Out of 14 crystals that contain tungsten, I want one whose shear modulus comes to 104.4 GPa within 4.0 GPa. The calculations use PET-OMAD-S in UPET, and I do them for one candidate at a time. The candidates and their volumes per atom, taken from earlier calculations, are listed below.

| candidate | volume per atom (Å³) |
|---|---|
| TaNbW2Si8 (Cmmm) | 13.87 |
| WGe3O8 (Immm) | 10.12 |
| NbWMo2 (Heusler) | 15.87 |
| WS3 (P6/mmm) | 26.99 |
| ZrHfW2Mo2 (Imm2) | 17.85 |
| NbW4 (R-3m) | 16.03 |
| TaW2Mo (Cmm2) | 16.03 |
| TiNbAl2W2C2 (P3m1) | 13.41 |
| HfWO4 (Pmmm) | 11.79 |
| ZnWS4 (P2/c) | 20.84 |
| ReWO6 (P4/mmm) | 13.49 |
| SrHf2W2S6 (P4/mmm) | 19.24 |
| HfWO4 (P2_1) | 10.75 |
| W3MoN4 (P-6m2) | 10.05 |

Earlier results for crystals that contain tungsten show that those with a larger volume per atom mostly have a lower shear modulus. This relation guides the choice among the candidates.

The first calculation, for HfWO4 (Pmmm), gives a shear modulus of 69.6 GPa.

The value lies below the target, which points to a smaller volume per atom. The next candidate is W3MoN4, with 10.05 Å³, and it yields 115.5 GPa.

A straight line through the last two results puts the target at a volume per atom of about 10.47 Å³. Of the remaining candidates, HfWO4 (P2_1) comes nearest (10.75 Å³), and it gives 106.4 GPa.

The result meets the target value 104.4 GPa, so this is the crystal I was looking for.